Crystals that contain titanium: selection by volume per atom

Calculations with SevenNet-l3i5 in SevenNet, made for one candidate at a time, are used to identify which of 8 crystals that contain titanium has a volume per atom of 15.5 Å³, within 0.4 Å³. For all candidates, the mean atomic mass is known already, as listed here.

```
candidate   structure  mean atomic mass (u)
Ti5Si3       P6_3/mcm                 40.45
TiGe2O6            C2                 32.12
ZrTiS4       P2_12_12                 44.56
SrCaTi2O6        Imm2                 31.94
HfTi2GeO8          P3                 39.57
TiSiGeSnO8       Imm2                 32.94
TiVN2            Pmm2                 31.71
TiGe2O6          C2/c                 32.12
```

Previous results show a trend within crystals that contain titanium: a higher mean atomic mass mostly goes with a larger volume per atom. The search uses this to choose. First in line is ZrTiS4. Its calculated volume per atom is 21.0 Å³. A lower mean atomic mass is needed after this high result, and Ti5Si3, at 40.45 u, is calculated next, giving 15.5 Å³. This crystal is therefore the one sought, and the search ends.